Among 12 crystals that contain gallium, one with a volume per atom of 11.371 Å³ (tolerance 0.700 Å³) is sought. Each candidate is calculated in turn at the HSE06 level in VASP.

For all candidates the mean atomic mass is available in advance:

| candidate | mean atomic mass (u) |
|---|---|
| Zn2GaAgS4 (I-42m) | 54.6 |
| SrGaSiH (P3m1) | 46.6 |
| GaInAsP (Ima2) | 72.6 |
| Ga2Au2TeS3 (C2) | 94.6 |
| GaCuO2 (R-3m) | 41.3 |
| MgGa2SiAs4 (I-42m) | 61.4 |
| AlGa2As2P (Imm2) | 57.9 |
| Ga2TeSe2 (I4_1md) | 85.0 |
| Ga3BN4 (P-43m) | 34.5 |
| GaBiSO6 (P312) | 45.2 |
| Al3GaAg4S8 (C2) | 52.4 |
| GaAuHg2Te4 (I-4) | 147.3 |

For crystals that contain gallium, earlier results indicate that a higher mean atomic mass mostly goes with a larger volume per atom. The next candidate is chosen on this basis.

1. Starting with AlGa2As2P, the result is 21.996 Å³.
2. Above target. Next is Ga3BN4, with a lower mean atomic mass (34.5 u). Result: 9.758 Å³.
3. Fitting a straight line to the last two points, the target corresponds to a mean atomic mass near 37.6 u. GaCuO2, at 41.3 u, is the nearest candidate left and yields 11.038 Å³.

This crystal is the one sought, and the search ends.